This section seeks the biaxial strain in the (010) plane that brings the density of Ba2TaBiO6 (C2/m) to 8.12 g/cm³, within 0.03 g/cm³. The calculations are done with r2SCAN in VASP 6.6.1. Within this work, runs are possible at -3, -1.5, 0, +1.5 and +3 % and at no other settings.

A first run is made at +1.5 % and gives 7.85 g/cm³. It is known that stretching a crystal usually lowers its density. With the present value too low, the next run therefore uses -1.5 %, which yields 8.13 g/cm³. Since this result is close enough to the target of 8.12 g/cm³, the search ends. Interpolating between the runs gives about -1.39 % as the setting for exactly 8.12 g/cm³.